Target mean nearest-neighbour distance of AsI3 (single layer) and the corresponding biaxial strain in its plane

The aim is to establish, by PBEsol calculations in GPAW, the biaxial strain in its plane at which the mean nearest-neighbour distance of AsI3 (single layer) equals 2.8531 Å to within 0.0005 Å. For this study, calculations are possible at 0, +0.5, +1 and +2 % and at no other setting.

The initial run was made at 0 % and gave 2.8480 Å.

The result stands too low, and stretching a crystal usually moves its atoms apart. On that basis +0.5 % is chosen next and gives 2.8506 Å.

The last two runs, joined by a straight line, point to about +0.98 %. The run at +1 %, the nearest available, gives 2.8532 Å.

This meets the target of 2.8531 Å within tolerance. The search is complete after three runs.